**How the biaxial strain in its plane can be chosen to give NbWS4 (single layer) a required work function**

In this example we ask at which biaxial strain in its plane the work function of NbWS4 (single layer) reaches 6.12 eV, within 0.01 eV. We answer the question with calculations using MS2 in GPAW 26.7.0. Before these calculations were made, the structures were relaxed with PBE. In the present case, a calculation can be run at 0, +1.2, +2.4 and +3.6 % only.

We begin at 0 % and obtain 6.04 eV. With the first run at an end of the range and its result too low, the remaining candidates lie on one side. +2.4 % is run next and gives 6.10 eV. A linear estimate from the last two runs places the target near +3.2 %. The closest setting we can use is +3.6 %, and there the result is 6.12 eV. This is within the tolerance of the target, so the search ends here after three runs.